For Al2Ga3InP6 (Cm), find the biaxial strain in the (100) plane at which the volume per atom comes to 22.52 Å³ within 0.04 Å³. Each run is a calculation with PBE in VASP 6.6.1. Only the following settings are available: 0, +0.8, +1.6 and +2.4 %.

A first calculation at 0 % yields 21.72 Å³. The value so far is too low. Since stretching a crystal usually gives it more volume, the next setting is +1.6 %, which gives 22.26 Å³. Drawing a straight line through the last two results puts the target at about +2.37 %, so +2.4 % is run next and gives 22.53 Å³. The search therefore ends here, after three runs, with a result close enough to 22.52 Å³.